This part of the data set asks at which biaxial strain in the (0001) plane the in-plane stress of SnPb4Se5 (R-3m) reaches -0.48 GPa, within 0.05 GPa. The answer comes from calculations with PET-OMAD-S in UPET. Within this data set, results can only be looked up at -1, -0.5, +0.5 and +1 %.

Starting at +1 %, the calculation gives 0.46 GPa. We know that more stretching needs more tensile stress. With the value so far too high, the next run is placed at -0.5 %. It gives -0.25 GPa.

From a straight line through the last two points, the target lies at about -0.99 %. The run at -1 %, which is closest to that, gives -0.49 GPa. The result is within the tolerance, so the search stops here.